ScPb2SbO6 (P4/mmm): finding the biaxial strain in the (100) plane that gives the wanted minimum direct gap

This search looks for the biaxial strain in the (100) plane giving ScPb2SbO6 (P4/mmm) a minimum direct gap of 2.59 eV, with a tolerance of 0.01 eV. Each run is an r2SCAN calculation in the unnamed code. Only 0, +1.2, +2.4 and +3.6 % are on offer as run settings.

Starting at 0 %, the result is 2.77 eV. Value too high on the first run, at the limit of the range. With only one side left to try, +2.4 % is the obvious next step. It returns 2.59 eV. That meets the target: +2.4 %, with 2.59 eV, after two runs in all.